# Search among magnesium-doped crystals that contain phosphorus for a target substitution energy

Question: which of 10 magnesium-doped crystals that contain phosphorus has a substitution energy of 0.37 eV, within 0.05 eV? The substitution energy is calculated with MACE-MPA-0 in MACE, one candidate at a time. Earlier calculations give the change in volume per atom of each candidate:

```
candidate    crystal structure                      defect  change in volume (%)
AlGaIn4P6                   Cm  Mg-doped, cell of 48 atoms                −0.507
Ga2In6As7P                  Pm  Mg-doped, cell of 32 atoms                 0.936
Al3GaSbAs2P                 Pm  Mg-doped, cell of 32 atoms                 1.050
AlInP2                   P-4m2  Mg-doped, cell of 32 atoms                 0.779
AlGa2AsP2                 P3m1  Mg-doped, cell of 24 atoms                 1.570
Al3In2AsP4                 R3m  Mg-doped, cell of 40 atoms                −0.545
In4SbAsP2                  R3m  Mg-doped, cell of 32 atoms                −0.708
GaInP2                    P3m1  Mg-doped, cell of 32 atoms                −0.501
InP                  rock salt  Mg-doped, cell of 32 atoms                −0.640
Al2AsP                     R3m  Mg-doped, cell of 28 atoms                 2.018
```

Among magnesium-doped crystals that contain phosphorus, those with a larger change in volume per atom mostly have a higher substitution energy. The search uses this.

Mg-doped InP is calculated first. It gives −0.58 eV.

Below the target. A larger change in volume per atom is needed, so Mg-doped Al3GaSbAs2P comes next, with 1.050 %. Its result is 0.25 eV.

A straight line through the last two results puts the target at a change in volume per atom of about 1.294 %. Of the candidates left, Mg-doped AlGa2AsP2 comes nearest, with 1.570 %. It gives 0.62 eV.

Status: no match. Expected change in volume per atom range: 1.050 % to 1.570 %, from the results so far and the search rule. Untried candidates in this range: none. Closest result: Mg-doped Al3GaSbAs2P, with 0.25 eV.